## Dependence of the density of Sc2Ge2Te3S2 (Cm) on pressure

Calculations with r2SCAN in VASP 6.6.1 serve to find the pressure that brings the density of Sc2Ge2Te3S2 (Cm) to 5.329 g/cm³, to within 0.030 g/cm³. Calculations are available only at 0, 1.5, 3 and 6 GPa, so the answer must be chosen from these settings.

The search begins at 1.5 GPa with a value of 4.943 g/cm³. The value so far is too low. Since pressure raises the density, the next run uses 6 GPa, which gives 5.331 g/cm³. This agrees with the target of 5.329 g/cm³ within the tolerance, so the search ends after two runs.